### Matching a required density within crystals that contain arsenic

Which of 12 crystals that contain arsenic has a density of 6.82 g/cm³ within 0.10 g/cm³? Candidates are calculated one at a time with PET-OMAD-S+D3(BJ) in UPET. The candidates and their known mean atomic mass values are as follows.

```
candidate      structure  mean atomic mass (u)
AlGa2As2P           P3m1                  57.9
Al2Ga3InAs6         P31m                  69.0
Al5Ga2In3As10         Pm                  68.4
Al2GaAs3           I-4m2                  58.1
AlBAsN             P-6m2                  31.7
Li2BiAsO6             R3                  39.4
Al4In3As4P3          R3m                  60.4
B4AsN3             P-43m                  20.0
Al4SbAsP2             Cm                  45.8
Al3GaIn2As3P3         Cm                  58.2
SbAsTe2Se            R3m                 106.2
Ga3InAs4            P3m1                  78.0
```

Among crystals that contain arsenic, mean atomic mass and density mostly rise together in earlier results: a higher mean atomic mass goes with a higher density. The search uses this. The search starts with Al4SbAsP2, which gives 3.40 g/cm³. The last value is too low. Moving to a higher mean atomic mass, the next candidate is SbAsTe2Se, with 106.2 u. It gives 6.78 g/cm³. The target of 6.82 g/cm³ is met by this crystal, and the search stops here.